The aim is to find the biaxial strain in the (001) plane for which BaSrZr2O6 (Amm2) has a minimum direct gap of 4.85 eV, to within 0.03 eV. Calculations with HSE06@PBE, carried out in GPAW, serve this purpose. The calculations rest on crystal structures obtained beforehand by relaxation with PBEsol. Only the settings 0, +1.5, +3 and +4.5 % are accessible to calculation.

The search begins at 0 %, where the result is 5.46 eV. Because the initial run employed an extreme setting and its result exceeded the target, the search can continue in one direction only. The setting +3 % is taken next and yields 5.09 eV. A linear estimate based on the last two results places the target near +4.9 %. The run is therefore made at +4.5 %, the closest available setting, and yields 4.86 eV. With this result the target of 4.85 eV is met within the tolerance, and the search is complete.

The table that follows lists each run in the order in which it was made.

| strain (%) | minimum direct gap (eV) |
|---|---|
| 0 | 5.46 |
| 3 | 5.09 |
| 4.5 | 4.86 |